A crystal with a band gap of 0.172 eV within 0.030 eV is sought among 16 crystals that contain arsenic. The calculations, performed one candidate at a time, employ PBE+D3(BJ) in GPAW 26.7.0. Prior to these calculations, all structures had been relaxed using PBEsol. The candidates and their known mean atomic mass are listed as follows.

```
candidate      structure  mean atomic mass (u)
GaInAsP               Cm                 72.61
Ba4BiSb2AsO12     I4/mmm                 63.44
Ga2InSb2As         I-4m2                 95.45
GaIn3As2P2          Amm2                 78.25
Ga4As2PN           I-42m                 59.21
Ga4As2PN            Aem2                 59.21
Ga2InSb2As          Imm2                 95.45
GaBiAsP             P3m1                 96.15
Al2Ga2AsP3            Pm                 45.16
MgGeAs2           Pna2_1                 61.69
Ga4As2PN            Ama2                 59.21
AlGaSbAs             R3m                 73.35
In2SbAs               Cm                106.58
SrZn2SbAs           P3m1                 83.01
Ga3B3AsN5             Cm                 32.21
LiCu4As2P         P4/mmm                 55.24
```

Earlier results for crystals that contain arsenic show that those with a higher mean atomic mass mostly have a smaller band gap. This tendency guides the choice of candidates. The initial candidate, MgGeAs2, returns a band gap of 0.771 eV. The value lies above the target. The next candidate, Ga2InSb2As (Imm2), has a higher mean atomic mass of 95.45 u and gives 0.000 eV. A straight line through the last two results places the target at a mean atomic mass of about 87.92 u. Among the remaining candidates, SrZn2SbAs (83.01 u) comes closest and gives 0.000 eV. The result being too low, the search proceeds to AlGaSbAs, whose mean atomic mass of 73.35 u is lower. It returns 0.443 eV. Drawing a straight line through the last two points, the target corresponds to a mean atomic mass near 79.26 u. Of those left, GaIn3As2P2 is closest at 78.25 u, and its result is 0.167 eV. This identifies the crystal sought, and no further candidates need to be examined.